ZnHgBr4 (single layer): adjusting biaxial strain in its plane to obtain a required mean nearest-neighbour distance

The mean nearest-neighbour distance of ZnHgBr4 (single layer) is to be brought to 2.669 Å, within 0.001 Å, by adjusting the biaxial strain in its plane. All runs use PET-MAD-S 1.6 in UPET. The runs were restricted to 0, +1.2, +2.4 and +3.6 %, and no other settings can be evaluated.

The run at 0 % returns 2.660 Å. At this stage the result is too low. It is known that stretching a crystal usually moves its atoms apart. The search therefore moves to +2.4 %, where the value is 2.679 Å. A straight line through the last two runs reaches the target at about +1.1 %. The nearest available setting, +1.2 %, gives 2.669 Å. This meets the target within the tolerance. The search concludes after three runs.